For 10 crystals that contain zirconium, the formation energy is not yet known. The crystal that reaches -0.89 eV/atom, within 0.10 eV/atom, is located by calculating the candidates successively with SevenNet-l3i5 in SevenNet.

Earlier calculations provide the mean nearest-neighbour distance for every candidate. These values are given in the following table.

<table>
<tr><th>candidate</th><th>mean nearest-neighbour distance (Å)</th></tr>
<tr><td>ZrPb4O6 (R-3c)</td><td>2.28</td></tr>
<tr><td>ZrCrSb2 (P-3m1)</td><td>2.78</td></tr>
<tr><td>Ca4Zr4S11O (P1)</td><td>2.51</td></tr>
<tr><td>ZrV3Si8 (C222)</td><td>2.53</td></tr>
<tr><td>ZrHf4SnO12 (I222)</td><td>1.95</td></tr>
<tr><td>ZrTiSi2O8 (P-4m2)</td><td>1.68</td></tr>
<tr><td>ZrCo2Si2 (I4/mmm)</td><td>2.38</td></tr>
<tr><td>BaCaZr2O6 (Pmm2)</td><td>2.19</td></tr>
<tr><td>SrZrTiPbO6 (Pm)</td><td>2.07</td></tr>
<tr><td>Sr2ZrTiO6 (Pmm2)</td><td>2.13</td></tr>
</table>

Among crystals that contain zirconium, a larger mean nearest-neighbour distance has generally gone together with a higher formation energy in earlier results, and the search makes use of this.

The first calculation concerns ZrTiSi2O8, and the result is -2.94 eV/atom. This is too low, so a crystal with a larger mean nearest-neighbour distance is taken next: ZrPb4O6, whose mean nearest-neighbour distance is 2.28 Å. It gives -1.54 eV/atom. A straight line through the preceding two results points to a mean nearest-neighbour distance of about 2.56 Å. The candidate nearest this value is ZrV3Si8 (2.53 Å), for which -0.46 eV/atom is obtained. A straight line through the last two results places the target at a mean nearest-neighbour distance of about 2.43 Å. Of the remaining candidates, ZrCo2Si2 comes nearest (2.38 Å), and it gives -0.83 eV/atom. This value agrees with the target of -0.89 eV/atom within the tolerance, so this crystal is the one sought.